From 12 crystals that contain antimony, a crystal is to be identified whose density is 7.3 g/cm³, within 0.1 g/cm³. The density is obtained one candidate at a time from PBE calculations in VASP. The following table gives the mean atomic mass of all candidates, as known beforehand.

| candidate | structure | mean atomic mass (u) |
|---|---|---|
| TaV2SbO10 | Pm | 40 |
| InSbTe3 | Cc | 124 |
| NaSbSe2 | R-3m | 76 |
| Hf2Sb | P4/nmm | 160 |
| Ga3SbAs2 | P3m1 | 80 |
| InCu2Sb | Pmn2_1 | 91 |
| Ga5InSb3AsP2 | Cm | 80 |
| In5Sb4As | Imm2 | 114 |
| Ga4In4SbAs5P2 | Fmm2 | 81 |
| EuMnSb2 | I4/mmm | 113 |
| Ga4SbAsP2 | Cm | 67 |
| ZrZnSb2 | R3m | 100 |

Since earlier results for crystals that contain antimony show that a higher mean atomic mass mostly accompanies a higher density, this relation serves as a guide in choosing among the candidates.

The search begins with Ga3SbAs2. Its density is calculated to be 5.1 g/cm³. The value is too low. Taking EuMnSb2 next, whose mean atomic mass is 113 u and thus higher, gives 7.3 g/cm³. The result matches the target of 7.3 g/cm³ within the tolerance, so this crystal is the one looked for, found after two runs.